### A worked search: the effective electron mass of crystals that contain carbon

In this example we had 8 crystals that contain carbon and wanted to find one with an effective electron mass of 0.62 mₑ, within 0.03 mₑ. We calculated the effective electron mass with PBE in SIESTA, one candidate at a time. All structures had been relaxed with r2SCAN before we ran the calculations described here. Earlier calculations had given us the minimum direct gap for each candidate. The table below lists them.

| candidate | structure | minimum direct gap (eV) |
|---|---|---|
| Cs2CO3 | P6_3/mcm | 3.63 |
| CsLuC2O6 | C2/c | 4.51 |
| ZrSiC2 | P6_3mc | 0.89 |
| Si5SnC6 | C2 | 1.52 |
| Na2ScPCO7 | P2_1/m | 4.41 |
| Rb2CO3 | P6_3/mcm | 3.92 |
| K2PtC2 | P-3m1 | 1.08 |
| Tl2CO3 | P6_3/mcm | 1.00 |

Our choice was guided by earlier results for crystals that contain carbon. In those, a larger minimum direct gap had mostly come with a larger effective electron mass.

We began with K2PtC2 and obtained an effective electron mass of 0.27 mₑ.

Too low. We moved to a crystal with a larger minimum direct gap and chose Si5SnC6, at 1.52 eV. Its result was 0.29 mₑ.

The result was below the target. We therefore picked Cs2CO3, with a larger minimum direct gap of 3.63 eV, and got 0.62 mₑ.

That was close enough, and we had found the crystal we were after.